Calculations with PBE in VASP 6.6.1 serve to find the biaxial strain in the (110) plane that brings the density of BaSrTi2O6 (Fm-3m) to 5.371 g/cm³, to within 0.006 g/cm³. Calculations are available only at 0, +0.5, +1 and +1.5 %, so the answer must be chosen from these settings.

The first run, at 0 %, gives 5.449 g/cm³. The value so far is too high. Since stretching a crystal usually lowers its density, the next run uses +0.5 %, which gives 5.411 g/cm³. A linear estimate places the target at about +1.03 %. At +1 %, the nearest available setting, the result is 5.372 g/cm³. This meets the target of 5.371 g/cm³ within the tolerance, and no further runs are needed.

A complete list of the runs, in the order they were made, appears in the table below.

| strain (%) | density (g/cm³) |
|---|---|
| 0 | 5.449 |
| 0.5 | 5.411 |
| 1 | 5.372 |